Among 10 crystals that contain aluminium, we look for a Young's modulus of 215.5 GPa, within 10.0 GPa. Calculations with PET-OMat-S+D3(BJ) in UPET test the candidates one after another.

Below is the mean nearest-neighbour distance of each candidate, taken from earlier calculations.

\begin{tabular}{lrr}
\hline
candidate & structure & mean nearest-neighbour distance (Å) \\
\hline
Ti2AlNi2P & R3m & 2.3648 \\
Al3Ga2InSb6 & Pm & 2.6718 \\
LiAlC & half-Heusler & 2.1021 \\
AlGa4In2P7 & Imm2 & 2.4011 \\
Al5InAs6 & C222 & 2.4694 \\
ScAl5N6 & C2/m & 1.9967 \\
ScAl2GaIn2N6 & Cm & 1.9663 \\
AlGa7As6P2 & R3 & 2.3996 \\
AlAgCl4 & C2/m & 2.3884 \\
Al2GaIn3Se3S3 & Cm & 2.4886 \\
\hline
\end{tabular}

A rule from earlier results applies to crystals that contain aluminium. Those with a larger mean nearest-neighbour distance mostly have a lower Young's modulus. So the mean nearest-neighbour distance guides the choice. First up: LiAlC, with a Young's modulus of 306.8 GPa. The value is above the target. Next is Ti2AlNi2P, with a larger mean nearest-neighbour distance of 2.3648 Å. It gives 215.9 GPa. That is close enough to 215.5 GPa. The search ends after two runs.